We search 12 crystals that contain molybdenum for one with a bulk modulus of 359.05 GPa, within 8.00 GPa. Each candidate is calculated in turn with MACE-MPA-0 in MACE.

The formation energy of each candidate is known from previous calculations and is given in the table.

| candidate | structure | formation energy (eV/atom) |
|---|---|---|
| MnMoN2 | P-6m2 | −0.345 |
| PtIrMo6 | Pm-3 | −0.119 |
| FeMo3N4 | P2/m | −0.297 |
| TiCu2Mo | Pmn2_1 | 0.131 |
| CrMoBiSb3 | Pm | 0.193 |
| TiTaAl9Mo | Fmm2 | −0.349 |
| NbCo8Mo3 | P-4m2 | −0.014 |
| Co4WMo | F-43m | 0.031 |
| TaMo | Cmmm | −0.098 |
| TiNb2MoN4 | P-3m1 | −0.962 |
| TaNbMo2 | Cmm2 | −0.066 |
| Nb7MoN8 | Pmm2 | −0.961 |

Among crystals that contain molybdenum, a higher formation energy has in earlier results mostly gone with a lower bulk modulus, and we use this to pick the next candidate.

For Nb7MoN8, the first candidate, the bulk modulus is 296.10 GPa. We need a higher value, so we choose TiNb2MoN4 with its lower formation energy of −0.962 eV/atom. It gives 355.26 GPa. So this is the crystal that matches the target of 359.05 GPa, and the search ends.